## Search among crystals that contain zinc for a chosen band gap

PBEsol+U calculations in VASP are used to find, among 15 crystals that contain zinc, one with a band gap of 2.5 eV. A result within 0.1 eV counts as a match. Candidates are calculated one by one. Structures were relaxed beforehand with PBEsol. The mean atomic mass of each candidate is already known and listed below.

```json
[
  {"candidate": "MgZnCd2Te2Se2 (P1)", "mean atomic mass (u)": 91.0},
  {"candidate": "Zn5Te3Se2 (R3m)", "mean atomic mass (u)": 86.8},
  {"candidate": "MnZnSe2 (Cm)", "mean atomic mass (u)": 69.6},
  {"candidate": "Zn2AlGa3O8 (R-3m)", "mean atomic mass (u)": 35.4},
  {"candidate": "MgZnCd2Te4 (I-4)", "mean atomic mass (u)": 103.1},
  {"candidate": "Zn7Se2S5 (I-4m2)", "mean atomic mass (u)": 55.4},
  {"candidate": "TiZnO3 (Imma)", "mean atomic mass (u)": 32.2},
  {"candidate": "Zn3SeS2 (Imm2)", "mean atomic mass (u)": 56.5},
  {"candidate": "Zn5Te4Se (I-4)", "mean atomic mass (u)": 91.6},
  {"candidate": "LaZnTl (P6_3/mmc)", "mean atomic mass (u)": 136.2},
  {"candidate": "Zn3AlInO6 (R3m)", "mean atomic mass (u)": 39.4},
  {"candidate": "MnZnS2 (Cm)", "mean atomic mass (u)": 46.1},
  {"candidate": "Mg3Zn2O5 (R-3m)", "mean atomic mass (u)": 28.4},
  {"candidate": "ZnCdNi4O8 (F-43m)", "mean atomic mass (u)": 38.6},
  {"candidate": "Zn5Hg2TeS6 (R3m)", "mean atomic mass (u)": 74.9}
]
```

Earlier data on crystals that contain zinc link the mean atomic mass to the band gap. A higher mean atomic mass there mostly means a smaller band gap. This directs the search.

Zn7Se2S5 is calculated first. It gives 2.2 eV. Below the target. The search turns to MnZnS2, whose mean atomic mass is 46.1 u, a lower value. Its result is 2.2 eV. The value falls short. Moving to a lower mean atomic mass, the next candidate is ZnCdNi4O8 (38.6 u). It gives 0.0 eV. The run for ZnCdNi4O8 went the wrong way. The mean atomic mass evidently does not settle the outcome by itself. With the result below the target, we try Mg3Zn2O5, whose mean atomic mass of 28.4 u is lower. Its result is 3.3 eV. By a straight line through the last two results, the target lies at a mean atomic mass of about 30.9 u. Among those not yet calculated, TiZnO3 is closest, with 32.2 u. Its result is 2.5 eV. That is close enough to 2.5 eV. This crystal is the one looked for.